This search covers 14 sheets that contain tellurium. The target is an electron affinity of 3.82 eV, within 0.04 eV. r2SCAN+rVV10 calculations in VASP 6.6.1 are run for one candidate at a time. The geometries used here come from an earlier relaxation with rev-vdW-DF2.

Earlier calculations give the band gap for every candidate. The following table lists them.

```
candidate                             form  band gap (eV)
WMoTe4                        single layer          1.205
Sn2TeSe                       single layer          0.864
MoTe2                 parallel, Te over Te          1.165
SnBiSbTe4                         2 layers          0.564
WTeSe                             2 layers          1.181
GeSnBi4Te8                        2 layers          0.753
CrSiTe3                           2 layers          0.687
Sb4Te5Se                      single layer          0.798
FePTe3                        single layer          0.364
WTe2                          single layer          1.211
PbSb2Te4                          2 layers          0.517
PbBi2Te4     parallel, Te over a deeper Te          0.805
Mo2Te3Se                          2 layers          0.951
Sn2BiSb3Te8                       2 layers          0.501
```

Earlier results for sheets that contain tellurium show that those with a larger band gap mostly have a smaller electron affinity. This trend guides the choice of candidates. The calculation for WMoTe4 comes first. It yields 3.73 eV. This is too low. A crystal with a smaller band gap is next: MoTe2, with 1.165 eV. It gives 3.86 eV. This crystal meets the requirement. The search ends after two runs.